Using PBE+D3(BJ) in CP2K, we calculate the volume per atom of 12 crystals with the rock-salt structure one by one until a value of 32.77 Å³, within 0.70 Å³, is found. Before the search begins, the mean atomic mass is known for all candidates. The values are listed below.

| candidate | mean atomic mass (u) |
|---|---|
| SrS | 59.8 |
| GaAs | 72.3 |
| NaBr | 51.4 |
| SnSb | 120.2 |
| SrO | 51.8 |
| SnAs | 96.8 |
| ZnSe | 72.2 |
| AgI | 117.4 |
| BaTe | 132.5 |
| LaTe | 133.3 |
| LiI | 66.9 |
| BaSe | 108.2 |

Among crystals with the rock-salt structure, a higher mean atomic mass mostly goes with a larger volume per atom, as earlier results show. This tells us which candidates to try first. We begin with SnSb, whose volume per atom comes out at 28.86 Å³. The result lies below the target, and we therefore turn to a crystal with a higher mean atomic mass: LaTe, whose mean atomic mass is 133.3 u. It gives 33.13 Å³. This value lies within the tolerance of the target, so this crystal is the one we were looking for.